To find where the band gap of MgF2 (rutile) equals 6.35 eV within 0.01 eV, we vary the biaxial strain in the (001) plane and calculate each setting with PBE in CP2K. We compute this quantity only at -1.6, -0.8, 0, +0.8 and +1.6 %.

The search begins at 0 %, which yields 6.47 eV. This lies above the target, and one point cannot show how the value changes, so a second run follows at +0.8 %. It gives 6.41 eV. A straight line through the last two runs reaches the target at about +1.60 %. The nearest available setting, +1.6 %, gives 6.35 eV. This result lies within the tolerance, and the search ends.